**A prescribed mean nearest-neighbour distance for Ti2CN (R-3m) and the pressure required to reach it**

It is asked at which pressure the mean nearest-neighbour distance of Ti2CN (R-3m) reaches 2.126 Å, within 0.001 Å. The question is answered by calculations with PET-OMat-S in UPET. The settings open to calculation are restricted to 0, 2.5, 5, 7.5 and 10 GPa.

The search is begun at 0 GPa, where 2.145 Å is obtained. Because the current result is too high and pressure usually brings the atoms closer together, the search proceeds to 5 GPa. The value found there is 2.131 Å. A straight line drawn through the last two points meets the target at about 6.8 GPa. The next run is carried out at the nearest available setting, 7.5 GPa, with the result 2.125 Å. The deviation from the target of 2.126 Å is within the tolerance, so the search stops here, after three runs in all.